Which of the crystals that contain tungsten has the wanted mean nearest-neighbour distance: work so far

We are looking for a crystal among 12 crystals that contain tungsten whose mean nearest-neighbour distance is 2.6102 Å, to within 0.0100 Å. Each candidate is calculated with rVV10 in VASP, one after the other.

The mean atomic mass is already known for each candidate and is listed in the table below.

```
candidate    structure  mean atomic mass (u)
WMoTe3S           C2/m                   116
Ti3WSi4             Pm                    55
W4TeSe7             Cm                   118
ZrNb2WN4          P3m1                    65
PtWSe2S2          P2/m                   100
ReW2              Fmmm                   185
WTe2          P6_3/mmc                   146
Nb2WMoSe6S2       Pmm2                    84
WMoTe4           P-6m2                   132
WSnSe4            P3m1                   103
NbWSe4           P-6m2                    99
W2SeS3            P3m1                    90
```

Earlier results for crystals that contain tungsten show that those with a higher mean atomic mass mostly have a larger mean nearest-neighbour distance. We use this to guide the choice of candidates. For the first candidate, Ti3WSi4, the result is 2.4807 Å. That is too low, so the next candidate should have a higher mean atomic mass. We chose Nb2WMoSe6S2, whose mean atomic mass is 84 u, and it gives 2.5440 Å. From a linear estimate through the last two points, the target corresponds to a mean atomic mass near 114 u. The closest candidate left is WMoTe3S, at 116 u, which yields 2.6018 Å. The result lies close enough to 2.6102 Å, which makes this crystal the one we wanted. The search ended after three runs.